# Maximum zone-centre phonon frequency without LO shift of MgCu (CsCl type) tuned by shear strain between [001] and [110]

Aim of this series: the shear strain between [001] and [110] giving MgCu (CsCl type) a maximum zone-centre phonon frequency without LO shift of 260.5 cm⁻¹ within 0.5 cm⁻¹, found from runs with PBEsol in SIESTA. Settings available for the runs: 0, +0.75, +1.5 and +2.25 %. Nothing in between could be run.

Started at +1.5 %. Result: 256.9 cm⁻¹. Too low. With only one point the direction was not known, so a second run followed at +0.75 %, giving 253.4 cm⁻¹. The last two results, joined by a straight line, put the target near +2.27 %. The next run was at +2.25 %, the closest available, and gave 260.7 cm⁻¹. The result lay within the tolerance, so the search stopped there.